Task: find which of 11 films with (100) faces has a band gap of 0.85 eV, within 0.03 eV. The band gap is calculated for one candidate at a time, with PBEsol in VASP. Earlier runs already give the mean nearest-neighbour distance for all candidates. See the table.

```json
[
  {"candidate": "CoNiIrSi6(100)", "crystal structure": "I4mm", "film": "7.7 Å", "mean nearest-neighbour distance (Å)": 2.31},
  {"candidate": "CuAsS(100)", "crystal structure": "Pnma", "film": "11.3 Å", "mean nearest-neighbour distance (Å)": 2.24},
  {"candidate": "Hg5TeSe2S2(100)", "crystal structure": "Imm2", "film": "8.7 Å", "mean nearest-neighbour distance (Å)": 2.57},
  {"candidate": "ZrCuSiAs(100)", "crystal structure": "P4/nmm", "film": "5.5 Å", "mean nearest-neighbour distance (Å)": 2.51},
  {"candidate": "ZnSiO3(100)", "crystal structure": "C2/m", "film": "5.9 Å", "mean nearest-neighbour distance (Å)": 1.81},
  {"candidate": "Sc2GeTe4(100)", "crystal structure": "I-4m2", "film": "5.8 Å", "mean nearest-neighbour distance (Å)": 2.76},
  {"candidate": "In2SeS(100)", "crystal structure": "Pmn2_1", "film": "6.0 Å", "mean nearest-neighbour distance (Å)": 2.50},
  {"candidate": "TiAl(100)", "crystal structure": "P4/nmm", "film": "8.4 Å", "mean nearest-neighbour distance (Å)": 2.67},
  {"candidate": "B3P2N(100)", "crystal structure": "Imm2", "film": "6.0 Å", "mean nearest-neighbour distance (Å)": 1.64},
  {"candidate": "Ca2Pd2Ge(100)", "crystal structure": "Fdd2", "film": "9.9 Å", "mean nearest-neighbour distance (Å)": 2.65},
  {"candidate": "GaIn2As2N(100)", "crystal structure": "Imm2", "film": "7.7 Å", "mean nearest-neighbour distance (Å)": 2.17}
]
```

In earlier results for films with (100) faces, mean nearest-neighbour distance and band gap mostly move in opposite directions. A larger mean nearest-neighbour distance points to a smaller band gap. The next candidate is picked on that basis. First candidate: Hg5TeSe2S2(100). Its band gap is 0.42 eV. Below target. Next candidate: CoNiIrSi6(100), whose mean nearest-neighbour distance is smaller at 2.31 Å. Result: 0.00 eV. For CoNiIrSi6(100) the result moved away from the target. The mean nearest-neighbour distance is a rough guide only. We continue. To raise the value, the next candidate is B3P2N(100), with a smaller mean nearest-neighbour distance, namely 1.64 Å. Its result is 0.84 eV. This is the crystal that was looked for. The search ends after three runs.